We look for the share of Hf replaced by Zr that gives Ba2CaHf3O9 (Amm2) a density of 6.1 g/cm³, within 0.1 g/cm³. Each run is a PBE calculation in VASP. Pick the setting from this list: 0, 33.3, 66.7 and 100 %. Other values cannot be run.

The first run is at 0 %. It gives 7.6 g/cm³. Our first run took an end setting. The value came out too high. So we can only move in one direction. We try 66.7 % and get 6.1 g/cm³. This is within the tolerance, so the search ends.